For SiC (R3m), which biaxial strain in the (0001) plane gives a volume per atom of 10.38 Å³? A result within 0.03 Å³ counts. We find out with PET-OMAD-S+D3(BJ) in UPET. Only a fixed set of settings can be run: -1.2, 0, +1.2 and +2.4 %.

The first run, at 0 %, gives 10.17 Å³. With the value too low, we look to what we know: stretching a crystal usually gives it more volume. This points to +2.4 %, which gives 10.61 Å³. From the last two runs, a linear estimate puts the target at about +1.1 %. We take +1.2 %, the closest available. It gives 10.39 Å³. Good, that is within the tolerance. No more runs are needed.